The volume per atom of HfC (rock salt) should come to 12.82 Å³, within 0.06 Å³. The question is which biaxial strain in the (110) plane achieves this, and MACE-MPA-0 calculations in MACE settle it. The calculations could be run only at -3, -1.5, 0, +1.5 and +3 %.

We start at 0 %. The result is 12.57 Å³. So far the value is too low. Physics tells us that stretching a crystal usually gives it more volume. That points the search toward +1.5 %. The run there gives 12.85 Å³.

That is within the tolerance, so the search ends here. Interpolation between the runs suggests that +1.34 % would give exactly 12.82 Å³.